**Finding a crystal with a chosen bulk modulus among crystals that contain hafnium**

The task is to find a crystal with a bulk modulus of 244.42 GPa among 13 crystals that contain hafnium. A result within 7.00 GPa counts. We run PET-OMat-S in UPET, one candidate at a time. The table below lists the formation energy for each candidate. These values come from earlier calculations.

```
candidate,formation energy (eV/atom)
HfSnS4 (Pc),-0.821
Zr3Hf2NbN6 (P3m1),-1.645
Hf4NbCrN6 (P-3m1),-1.448
ZrHfNi2Si4 (Pm),-0.584
ZrHf2B2C (P3m1),-0.597
ZrHf2V (Imm2),0.141
Hf2Sn2Te3Se4S (P1),-0.525
HfTiCN (Pm),-1.373
ZrHfSi3Ge (Cm),-0.573
Hf2TiNiSi4 (Pm),-0.531
ZrHf3 (P-6m2),0.001
Zr3Hf2In (P-6m2),-0.068
Hf2Ti2N3 (R3m),-1.481
```

For crystals that contain hafnium, past results show a trend. When the formation energy is higher, the bulk modulus is mostly lower. We let this guide the search.

Our first calculation is for Hf4NbCrN6. It gives 253.38 GPa. Too high, so the next pick has a higher formation energy. That is HfTiCN, at -1.373 eV/atom, and it comes out at 243.96 GPa. That is our crystal. In total we made two runs.